## Data on LaLuO3 (P3m1): density versus biaxial strain in the (0001) plane

At which biaxial strain in the (0001) plane does the density of LaLuO3 (P3m1) come to 8.64 g/cm³, within 0.01 g/cm³? The question was answered with PBEsol calculations carried out in VASP. Runs are available at -1.6, -0.8, 0, +0.8 and +1.6 % and at no other settings, which means the setting in question can only be one of these.

The search begins at 0 %, where the result is 8.52 g/cm³. It is known that stretching a crystal usually lowers its density. With the current value too low, this pointed the search toward -1.6 %, and the run there gave 8.64 g/cm³. The result is within the tolerance of the target, which concludes the search.